Task: among 14 crystals that contain magnesium, find one with a Young's modulus of 49 GPa, within 5 GPa. Each candidate is calculated separately with SevenNet-0 in SevenNet 0.13.0. For each candidate, the formation energy was obtained in earlier calculations. The values are collected here.

```
candidate          formation energy (eV/atom)
CsMgBr3 (R-3m)                          -1.76
MgZn2CdTe4 (Cm)                         -0.59
MgCd3Se2S2 (Amm2)                       -0.80
MgZnO2 (Cmmm)                           -2.04
MgCoAu (Amm2)                           -0.10
MgAlInO4 (R3m)                          -2.43
Mg10GaBi (C2)                           -0.04
Mg2Ge2AsP3 (C2)                         -0.32
MgZn2Cd3O6 (Cm)                         -1.45
Mg3Te2Se (Imm2)                         -1.01
Mg2TiSiO6 (R-3)                         -2.82
Mg3Zn4CdO8 (Pm)                         -1.86
Cs3Mg3BrCl8 (Cm)                        -2.00
Li2MgPbP2O8 (P-3)                       -2.35
```

The choice is guided by earlier results for crystals that contain magnesium, where a lower Young's modulus is mostly found together with a higher formation energy.

As a first candidate, Mg2TiSiO6 gives 197 GPa. The result is too high, so the search moves to a higher formation energy. For Mg2Ge2AsP3, with -0.32 eV/atom, the value is 52 GPa. The search among the candidates therefore ends with this crystal, whose result lies within the tolerance.